For Zr2HfTiO8 (C222), the strain along [001] under uniaxial stress giving a uniaxial stress of 1.106 GPa (within 0.200 GPa) is determined by PET-OMat-S calculations in UPET. Only the settings -1.6, -0.8, +0.8 and +1.6 % are accessible to the calculations.

The run at -0.8 % comes first and gives -0.960 GPa. The value so far is too low. Since more stretching needs more tensile stress, the next setting is +1.6 %, which gives 2.095 GPa. Fitting a straight line to the last two runs puts the target near +0.82 %. At +0.8 %, the nearest available setting, the result is 1.086 GPa. The result meets the target of 1.106 GPa within tolerance, so the search stops here, after three runs.